Au (fcc): vary biaxial strain in the (001) plane until the mean nearest-neighbour distance is 2.920 Å (tolerance 0.002 Å). Calculated with PBE using VASP 6.6.1. Runs are available only at 0, +1.5, +3 and +4.5 %.

Initial setting 0 %, result 2.939 Å. Result of the first run is above the target. That run already sat at the limit of the range, so the search can only move one way. +3 % gives 2.909 Å. A line through the last two results gives about +1.9 %. Nearest setting is +1.5 %, result 2.921 Å. That meets the tolerance. No further runs needed.